The goal is a volume per atom of 13.31 Å³ for Ti2Ta2Nb2C3 (C2/m), with a tolerance of 0.02 Å³, and the setting we vary is the biaxial strain in the (001) plane. Each run is a PBEsol calculation in VASP. We can only run the calculation at a fixed set of settings, namely -0.75, 0, +0.75 and +1.5 %.

At +0.75 %, the first calculation comes out at 13.53 Å³.

The value so far is too high. We know that stretching a crystal usually gives it more volume, so the next setting should lie on the side that corrects this. That points to 0 %, which gives 13.41 Å³.

If we draw a straight line through the last two runs, it reaches the target at about -0.63 %. The nearest setting we can use is -0.75 %, and that gives 13.30 Å³.

So the result falls within the tolerance, and the search is finished after three runs.